For GeO2 (P6_222), the pressure is sought at which the mean nearest-neighbour distance equals 1.725 Å to within 0.001 Å. Each run uses PET-OMat-S in UPET 0.3.1. The available settings are limited to 0, 3, 6 and 9 GPa.

The first run, at 6 GPa, gives 1.732 Å. It is known that pressure usually brings the atoms closer together. With the value so far too high, the search moves to 9 GPa, which yields 1.725 Å. The result lies within the tolerance, so the search stops here.